We look for the pressure that brings the product of resistivity and mean free path of Ag (fcc) to 8.17 ×10⁻¹⁶ Ω m² within 0.03 ×10⁻¹⁶ Ω m², calculating with LDA in Elk 10.4.9. Structural relaxation was not part of these runs. It had been done before, with PBEsol. We can perform runs at 0, 5, 10, 15 and 20 GPa, but at no other settings.

Run 1 is made at 0 GPa. It gives 8.33 ×10⁻¹⁶ Ω m².
The value obtained at the extreme setting used first is too high. This leaves only the settings on one side to be examined, beginning with 10 GPa, for which the calculation gives 8.01 ×10⁻¹⁶ Ω m².
A linear estimate from the last two points puts the target near 5.0 GPa, so the run is made at 5 GPa, the closest setting available, and gives 8.15 ×10⁻¹⁶ Ω m².
The result lies close enough to the target of 8.17 ×10⁻¹⁶ Ω m², and the search stops after three runs.